At which biaxial strain in the (001) plane does the Fermi velocity of ZrS (P4/nmm) reach 4.64 ×10⁵ m/s, within 0.04 ×10⁵ m/s? We answer this with LDA calculations in GPAW 26.7.0. The calculations cover only the settings -2.25, -1.5, -0.75 and 0 %.

The first run, at 0 %, gives 5.36 ×10⁵ m/s. An extreme setting starts the search, and its result exceeds the target. This leaves candidates on one side only. Among them, −0.75 % comes next and gives 5.20 ×10⁵ m/s. The direction is correct, yet the step falls short. The next run, at −1.5 %, lies further on and yields 4.98 ×10⁵ m/s. From a linear estimate through the last two points, the target lies at about −2.66 %. At −2.25 %, the closest available setting, the calculation gives 4.62 ×10⁵ m/s. This meets the target 4.64 ×10⁵ m/s within the tolerance and ends the search after four runs.